**Selection of crystals of four elements by formation energy**

Calculations with revTPSS in VASP 6.6.1 are made, one candidate after another, to find which of 12 crystals of four elements reaches a formation energy of −0.58 eV/atom within 0.10 eV/atom. The table below gives, for each candidate, the mean nearest-neighbour distance obtained in earlier calculations.

```
candidate    structure  mean nearest-neighbour distance (Å)
Ti2VSi4Ge2        C222                                 2.54
NbCd2SbAs4        Pmm2                                 2.57
MnFeNiPd          P4mm                                 2.52
Ca2MgP2O8         R-3m                                 1.70
Ba2ZrTiO6        Fm-3m                                 2.19
Nb4Co4Si3Ge      P-43m                                 2.41
AlIn2BO6           R32                                 1.67
Sr2NbBiO6         I4/m                                 2.17
AlIn2SbAs2        Imm2                                 2.56
NbAlPb2O6        Fm-3m                                 2.10
CdCuSnO3          Pmm2                                 2.00
Al4SbAs2P          R3m                                 2.46
```

Earlier results for crystals of four elements show that those with a larger mean nearest-neighbour distance mostly have a higher formation energy. This guides the choice of candidates. The first candidate is MnFeNiPd, for which the formation energy comes out as −0.06 eV/atom. Since the value is too high, Nb4Co4Si3Ge is calculated next, its mean nearest-neighbour distance (2.41 Å) being smaller. The result is −0.62 eV/atom. This crystal is the one sought, and the search concludes after two runs.